**A target transverse speed of sound among crystals that contain mercury**

We search 13 crystals that contain mercury for a transverse speed of sound of 1.585 km/s within 0.050 km/s, calculating each candidate separately with SevenNet-0+D3(BJ) in SevenNet 0.13.0. The following table gives the known mean atomic mass for all candidates.

| candidate | structure | mean atomic mass (u) |
|---|---|---|
| MgCdHgO3 | Cm | 64.2 |
| Mg2ZnCd2HgO6 | Cm | 52.9 |
| CdHg4S5 | I-4m2 | 107.5 |
| In2HgS4 | I-4 | 79.8 |
| AlHgAsSe | R3m | 95.4 |
| HgS | zinc blende | 116.3 |
| HgTe | zinc blende | 164.1 |
| Zn2CdHgTe2Se2 | Cmm2 | 107.1 |
| HgCdTe2 | Cm | 142.1 |
| Be2HgSeS2 | Imm2 | 60.3 |
| Li2HgGeO4 | C222_1 | 43.9 |
| Zn5HgSe2S4 | Cm | 67.8 |
| Hg3PBrO4 | P2_13 | 86.3 |

This trend holds for crystals that contain mercury in earlier results: as the mean atomic mass gets higher, the transverse speed of sound mostly gets lower. It guides which candidate comes next.

For HgTe, the first candidate, the calculation yields 0.917 km/s.

Too low, so we choose HgS, whose mean atomic mass is lower at 116.3 u. Its result is 0.991 km/s.

Since the value is too low, we move to a lower mean atomic mass and calculate Zn5HgSe2S4 (67.8 u), which yields 2.069 km/s.

A straight line through the last two results puts the target at a mean atomic mass of about 89.6 u. Among the remaining candidates, Hg3PBrO4 comes nearest (86.3 u), and it gives 0.820 km/s.

The last two results, joined by a straight line, point to a mean atomic mass of about 75.0 u. Of the candidates left, In2HgS4 lies closest with 79.8 u. It gives 1.563 km/s.

With this result inside the tolerance, the search is complete.